Density of Ti2SiGe (C2/m) as a function of biaxial strain in the (001) plane

The task is to find the biaxial strain in the (001) plane at which Ti2SiGe (C2/m) has a density of 5.253 g/cm³, within 0.010 g/cm³. The runs use PBE in VASP. Runs can be made only at -1.2, 0, +1.2 and +2.4 %. Settings in between cannot be run.

The search begins at +1.2 %, with a result of 5.215 g/cm³. Because stretching a crystal usually lowers its density and the current value is too low, the next setting to try is -1.2 %. This yields 5.355 g/cm³. By a linear estimate the target lies near +0.5 %. The nearest setting available is 0 %. Result: 5.282 g/cm³. Neighbouring settings 0 % and +1.2 % bracket the target 5.253 g/cm³. Both results miss the tolerance. So no available setting works. The nearest result belongs to 0 %: 5.282 g/cm³. Interpolating linearly gives about +0.5 %.